### Selecting from crystals that contain nitrogen by minimum direct gap

Among 11 crystals that contain nitrogen, a crystal with a minimum direct gap of 1.70 eV, within 0.20 eV, is sought. The candidates are calculated individually with LDA (VWN) in FLEUR. Prior to these calculations, all structures were relaxed using rev-vdW-DF2. For all candidates, the mean atomic mass is available in advance, as follows.

```
candidate,structure,mean atomic mass (u)
BN,wurtzite,12.4
LaAgNCl,R3m,74.1
GaN,zinc blende,41.9
AgBiNCl,R3m,91.6
GaN,P6_3/mmc,41.9
AuBiNCl,R3m,113.9
AlBN2,P-6m2,16.5
BN,rock salt,12.4
CuBiNCl,R3m,80.5
BN,NiAs type,12.4
BN,R3m,12.4
```

The selection is guided by a trend seen in earlier results for crystals that contain nitrogen: those with a higher mean atomic mass tend to have a smaller minimum direct gap.

1. The first result, for AuBiNCl, is 0.58 eV.
2. Being too low, the last result points to a lower mean atomic mass. CuBiNCl, with 80.5 u, is calculated next and gives 0.66 eV.
3. Since the value falls short of the target, the next candidate has a lower mean atomic mass. This is GaN (zinc blende) (41.9 u), which yields 1.66 eV.

With this result inside the tolerance, the crystal is identified and the search stops.